This section describes a search among 10 crystals that contain iodine for a band gap of 1.4 eV (tolerance 0.1 eV). Candidates were calculated sequentially with r2SCAN in the unnamed code. The following table gives the known mean atomic mass for every candidate.

| candidate | structure | mean atomic mass (u) |
|---|---|---|
| HgI2 | P4_2/nmc | 151 |
| K2ICl | R-3m | 60 |
| YbI2 | CdI2 type | 142 |
| CuI | Cmcm | 95 |
| NaIO3 | Pnma | 40 |
| NaI | P6_3/mmc | 75 |
| CuI | NiAs type | 95 |
| NaI | rock salt | 75 |
| Na2IBr | R-3m | 63 |
| CuI | P4/nmm | 95 |

The choice of the next candidate draws on earlier results for crystals that contain iodine, in which a higher mean atomic mass was mostly accompanied by a smaller band gap.

The first candidate is Na2IBr, for which the band gap comes out at 4.0 eV. The value lies above the target. The next candidate, YbI2, has a higher mean atomic mass of 142 u and yields 1.1 eV. The value lies below the target. The next candidate, CuI (Cmcm), has a lower mean atomic mass of 95 u and yields 1.4 eV. This crystal is therefore the one sought, and the search ends here.